### Tuning the electron affinity of CdTe (wurtzite) through the thickness of a film with (11-20) faces

This search looks for the thickness of a film with (11-20) faces at which the electron affinity of CdTe (wurtzite) equals 3.58 eV, with a tolerance of 0.02 eV. The calculations are done with PBE+D3(BJ) in GPAW 26.7.0. Relaxation of the structures was done separately, with PBEsol, before the present calculations. Runs can be performed at 6.9, 9.2, 11.5 and 13.8 Å and at no other settings.

Run one is made at 13.8 Å and gives 3.89 eV. A value too high at the extreme setting leaves settings on one side only. Of these, 9.2 Å comes next. Its result is 3.70 eV. The target has not yet been reached in this direction, so 6.9 Å, further along, is tried next and gives 3.58 eV. This meets the tolerance. The search is complete.